A crystal with a work function of 4.713 eV, to within 0.030 eV, is to be found among 11 films that contain silicon. Each candidate is calculated in turn with r2SCAN in the unnamed plane-wave code. Earlier calculations provide the mean nearest-neighbour distance of every candidate. The values are shown below.

```
candidate         crystal structure                    film  mean nearest-neighbour distance (Å)
TiSi(001)                      Pnma                   7.4 Å                               2.4490
NbSiAs(100)                  P4/nmm                   8.7 Å                               2.5738
LaPt2Si2(110)                P4/nmm                   8.5 Å                               2.5628
W3MoSi8(010)                   Cmmm                   3.9 Å                               2.4905
ZrNi2Si2(100)                I4/mmm                   5.6 Å                               2.3297
Th3Si2(101)                  P4/mbm                   5.4 Å                               2.7675
Ni4PdSi2Ge(100)                   –  9 Å, Pd at the surface                               2.3008
Ni2SiGe(100)                   P2_1                  13.7 Å                               2.3345
TaSi2SnC2(11-20)               P3m1                   9.3 Å                               2.0267
CoIrSiGe(100)                  P2_1                   9.2 Å                               2.3064
NiPdSi2(100)                 Pmn2_1                  11.9 Å                               2.3016
```

A trend known from earlier results for films that contain silicon was used: a larger mean nearest-neighbour distance mostly goes with a smaller work function.

The first candidate is LaPt2Si2(110), and its work function comes out as 3.977 eV. A crystal with a smaller mean nearest-neighbour distance is required, as the last value is too low. Ni4PdSi2Ge(100), whose mean nearest-neighbour distance is 2.3008 Å, yields 4.805 eV. The straight line through the two latest results indicates a mean nearest-neighbour distance of about 2.3299 Å. Among those left, ZrNi2Si2(100), at 2.3297 Å, is nearest. It yields 4.566 eV. With the result too low, NiPdSi2(100) is taken next, as its mean nearest-neighbour distance of 2.3016 Å is smaller. It gives 4.727 eV. The target 4.713 eV is thereby met, so this crystal was taken as the one looked for.